Setting the volume per atom of Ga5InN6 (R3) by biaxial strain in the (11-20) plane

The task is to determine the biaxial strain in the (11-20) plane that brings the volume per atom of Ga5InN6 (R3) to 12.29 Å³ within 0.02 Å³. All runs use PBE in VASP. The set of permitted settings is -0.8, 0, +0.8 and +1.6 %. Runs outside this set are not possible.

The search starts at 0 %, which gives 12.42 Å³. Stretching a crystal usually gives it more volume. With the value too high, this points to -0.8 % as the next setting. Result: 12.29 Å³. This satisfies the tolerance, so no further runs are needed. Total: two runs.